A crystal with a minimum direct gap of 2.3 eV within 0.1 eV is sought among 11 crystals of space group R3. The calculations, performed one candidate at a time, employ PBE in VASP.

The following table gives the known mean atomic mass for all candidates.

\begin{tabular}{lr}
\hline
candidate & mean atomic mass (u) \\
\hline
KNaP2O6 & 22.00 \\
Cd2WGeO6 & 57.73 \\
HfCd2GeO6 & 57.19 \\
Ag6MoSiO8 & 56.20 \\
Al2SnPbO6 & 47.59 \\
Sc2SnPbO6 & 51.18 \\
TiSi5C6 & 21.70 \\
Zn2WGeO6 & 48.32 \\
Mg2SiSnO6 & 29.14 \\
NbCuWO6 & 48.48 \\
BaHfFe2O6 & 52.35 \\
\hline
\end{tabular}

Among crystals of space group R3, previous calculations indicate that a higher mean atomic mass generally accompanies a smaller minimum direct gap, and the selection is made accordingly.

The search starts with Mg2SiSnO6, which gives 3.5 eV. The value lies above the target. The next candidate, Al2SnPbO6, has a higher mean atomic mass of 47.59 u and gives 2.2 eV. This identifies the crystal sought, and no further candidates need to be examined.